# Biaxial strain in the (11-20) plane that gives CoPd (P3m1) the wanted volume per atom

Calculations with SevenNet-0 in SevenNet 0.13.0 are used to find a suitable biaxial strain in the (11-20) plane for CoPd (P3m1). The target is a volume per atom of 13.86 Å³. The tolerance is 0.02 Å³. Runs are possible only at the following settings: -1, 0, +1 and +2 %.

The starting setting is 0 %. The calculated value there is 13.55 Å³.

The value so far is too low. Since stretching a crystal usually gives it more volume, the next setting is taken from the side this points to. That setting is +1 %. It gives 13.69 Å³.

Fitting a straight line to the last two runs gives an estimate of +2.2 %. The run is made at +2 %, the nearest available setting. The result is 13.86 Å³.

The result 13.86 Å³ at +2 % meets the target. In total, three runs were made.